The question here is at which share of Au replaced by W the lattice parameter a of Au (bcc) reaches 3.1742 Å, within 0.0040 Å. I answered it with AM05 calculations in SIESTA 5.4.2. Keep in mind that we can run it at 0, 25, 50, 75 and 100 %, and at no other setting.

At 50 %, the first calculation gave 3.1885 Å. This is above the target, but a single run doesn't show which way to move. A second run at 100 % gave 3.1539 Å. The linear estimate from the two latest runs is about 71 %. At 75 %, the nearest setting available, the result was 3.1770 Å. That meets the target within the tolerance, so there was no need to go further. In all, the search used three runs.